Calculations with PBEsol in the unnamed plane-wave code are used to find the thickness of a film with (010) faces at which the electron affinity of InAgS2 (Pna2_1) comes to 3.99 eV, allowing a deviation of 0.05 eV. Only the settings 4.1, 8.2, 12.3 and 16.3 Å are accessible to calculation.

The first run, at 8.2 Å, gives 4.62 eV.

As the result is too high and its dependence on the setting is not yet known, a second run is carried out at 4.1 Å. The value obtained is 3.96 eV.

With 3.96 eV at 4.1 Å, the target is met after two runs.